## Matching a target bulk modulus within crystals that contain germanium

The question is which of 8 crystals that contain germanium reaches a bulk modulus of 46.4 GPa within 4.0 GPa. Each candidate gets its own optB88-vdW calculation in VASP. From earlier calculations I already have the volume per atom for every candidate, listed below.

\begin{tabular}{lr}
\hline
candidate & volume per atom (Å³) \\
\hline
GeTe (R3m) & 28.5 \\
SiGe (zinc blende) & 21.9 \\
NbGe2 (I4/mmm) & 16.6 \\
WSiGe (I4mm) & 14.8 \\
SiGe (wurtzite) & 21.8 \\
GeTe (NiAs type) & 28.2 \\
GeSn (zinc blende) & 30.2 \\
GeCO4 (I-4) & 11.1 \\
\hline
\end{tabular}

Among crystals that contain germanium, a larger volume per atom has mostly gone with a lower bulk modulus in earlier results, so I let that guide which candidate to try. For GeCO4, the first candidate, I get 64.8 GPa. The result is too high. Next is WSiGe, whose volume per atom is larger at 14.8 Å³, and it gives 186.1 GPa. The result for WSiGe moved away from the target, against the rule of thumb, so the volume per atom is not all that counts. I continue the search. To bring the value down I go to a larger volume per atom: GeSn at 30.2 Å³ gives 45.4 GPa. The result is close enough to 46.4 GPa, which makes this the crystal I was after.